The goal is the biaxial strain in the (0001) plane at which GePbB2O6 (R-3) has a volume per atom of 11.72 Å³, to within 0.03 Å³. Each run uses PBE in CP2K. The choice of setting is limited to -3, -1.5, 0, +1.5 and +3 %.

A first calculation at 0 % gives 11.60 Å³. The result is too low, and stretching a crystal usually gives it more volume. So +3 % is the next setting. It yields 11.89 Å³.

Assuming a straight line through the last two runs, the target falls at about +1.2 %. The nearest setting, +1.5 %, gives 11.74 Å³. This is within the tolerance. The search ends.